### Screening zirconium-doped crystals that contain oxygen for a wanted change in volume per atom

The question is which of 12 zirconium-doped crystals that contain oxygen reaches a change in volume per atom of 1.891 %, to within 0.100 %. Each candidate is calculated in turn using HSE06 in the unnamed plane-wave code.

The table below lists the distance to the site's neighbours of every candidate, taken from earlier calculations.

```
candidate  crystal structure                      defect  mean distance to neighbours (Å)
TaBiO4                   P-1  Zr-doped, cell of 24 atoms                           2.1009
CoPtO2                  R-3m  Zr-doped, cell of 28 atoms                           2.0619
Nb2O5                   C2/c  Zr-doped, cell of 28 atoms                           2.0957
Ca2VO3                  C2/m  Zr-doped, cell of 48 atoms                           2.2856
TiZnO3                   R3c  Zr-doped, cell of 40 atoms                           2.0175
MgTi2O5                 Cmcm  Zr-doped, cell of 48 atoms                           2.0745
Ti5Ge3O             P6_3/mcm  Zr-doped, cell of 36 atoms                           2.6830
CaTa4O11              P6_322  Zr-doped, cell of 32 atoms                           2.0797
IrO2                P4_2/mnm  Zr-doped, cell of 24 atoms                           2.0473
HfNb3O6                  R-3  Zr-doped, cell of 40 atoms                           2.0987
RuO2                P4_2/mnm  Zr-doped, cell of 24 atoms                           2.0564
In2Si2O7                C2/m  Zr-doped, cell of 44 atoms                           2.1059
```

Among zirconium-doped crystals that contain oxygen, a larger distance to the site's neighbours has mostly come with a smaller change in volume per atom in earlier results. The search used this to decide which candidate to try.

We start with Zr-doped TaBiO4, which gives a change in volume per atom of −0.815 %.

Since the value is too low, the next candidate is Zr-doped TiZnO3, with a smaller distance to the site's neighbours of 2.0175 Å. Its result is 1.860 %.

This is within the tolerance, and the search ended after two runs with this crystal.